Using HSE06@PBE in GPAW 26.7.0, we will search for the thickness of a film with (110) faces at which the minimum direct gap of ZnTe (zinc blende) comes to 2.209 eV, allowing a deviation of 0.040 eV. For the geometry, the structures were taken as relaxed earlier with PBE. For this question, the allowed settings are 4.4, 8.7, 13.1 and 17.5 Å. A run at any other setting is not possible.

To begin, a run at 8.7 Å yields 2.503 eV. That is too high. With only one run, we do not yet know which way to go, so a second run is made at 4.4 Å. It gives 3.127 eV. The last step went the wrong way, so the next run is on the other side, at 17.5 Å. It gives 2.198 eV. Here the result matches the target of 2.209 eV within the tolerance, and the search ends.